For Mg2ZnCdO4 (P4/mmm), we look for the pressure that brings the minimum direct gap to 2.792 eV, allowing a tolerance of 0.050 eV. Each run is an RPBE calculation in ABINIT 10.8.3. The crystal structures were not relaxed with the same method. That step had already been done with PBEsol. We are restricted here to a fixed set of settings, namely 0, 3, 6 and 12 GPa.

We start with 0 GPa and obtain 2.381 eV.

Since the first run sat at an extreme setting and gave too low a value, only one direction is left to search. The next run used 6 GPa. It gave 2.647 eV.

A straight line through the last two runs reaches the target at about 9.3 GPa. The nearest setting available is 12 GPa, which gives 2.889 eV.

Between 6 GPa and 12 GPa there is no further setting to try, and the target of 2.792 eV sits between their results without either one being close enough. We therefore report 12 GPa, whose result of 2.889 eV is the closer one. If the value changed linearly between the two, the target would be reached at about 9.6 GPa.